Using MACE-MPA-0 in MACE, we calculate the Young's modulus of 13 crystals of two elements one by one until a value of 55 GPa, within 10 GPa, turns up.

For each candidate, the volume per atom from earlier calculations is listed here.

| candidate | structure | volume per atom (Å³) |
|---|---|---|
| Y2O3 | P-3m1 | 13.9 |
| CdS | zinc blende | 26.3 |
| VAu | P4/nmm | 15.5 |
| Co2Ir | C2/c | 12.2 |
| Si3N4 | I-43d | 9.8 |
| Cu5W | R-3c | 12.6 |
| BeNi | CsCl type | 9.0 |
| LaSn4 | Cmcm | 28.1 |
| W6Mo | C2/m | 16.0 |
| Cu2O | Pn-3m | 13.2 |
| In4C3 | R-3m | 17.3 |
| V7Rh | Im-3m | 13.5 |
| MnW | CsCl type | 13.3 |

Earlier results for crystals of two elements point to a trend. A larger volume per atom mostly comes with a lower Young's modulus, so we pick candidates accordingly.

Candidate one: BeNi. Result: 226 GPa. The last value is too high. A larger volume per atom points to W6Mo, at 16.0 Å³, which gives 388 GPa. Contrary to the rule of thumb, W6Mo takes us further from the target. The volume per atom is clearly not the only factor, and we continue. As the result exceeds the target, we turn to a crystal with a larger volume per atom, namely LaSn4 (28.1 Å³), which yields 53 GPa. The value is within the tolerance, so the search ends with this crystal after three runs.